The question here is which of the 14 crystals of four elements comes to an effective hole mass of 0.289 mₑ, to within 0.040 mₑ. Calculations are done one candidate at a time, with r2SCAN in the unnamed plane-wave code.

Earlier calculations give the following values of minimum direct gap for the candidates:

```
candidate	structure	minimum direct gap (eV)
Cd5Te2Se2S	R3m	0.52
Al2Ga3Sb4As	Imm2	0.67
AlCuSeS	R3m	0.52
Al5Ga3Sb4As4	Cm	0.40
Zn5HgSe2S4	P3m1	1.32
MgCdH3F	Amm2	2.92
Al7Sb2As2P3	R3m	0.99
YBiTeO2	I4mm	1.81
MgCd3Te2Se2	P3m1	0.99
Sc2AlInO6	P-6m2	3.28
MgZn3Pb2Se6	P31m	1.03
Al3GaIn2P6	P-4m2	1.96
In4SbAsP2	I-42m	0.33
MgGaInS4	R3m	1.34
```

Among crystals of four elements, a larger minimum direct gap has mostly gone with a larger effective hole mass in earlier results. The search used this as a guide.

A first calculation for Sc2AlInO6 returns 1.421 mₑ. The value is above the target, so Al2Ga3Sb4As is chosen for its smaller minimum direct gap of 0.67 eV. Its result is 0.121 mₑ. The value is below the target, so Al7Sb2As2P3 is chosen for its larger minimum direct gap of 0.99 eV. Its result is 0.314 mₑ. The search ends with this crystal, whose result is within the tolerance.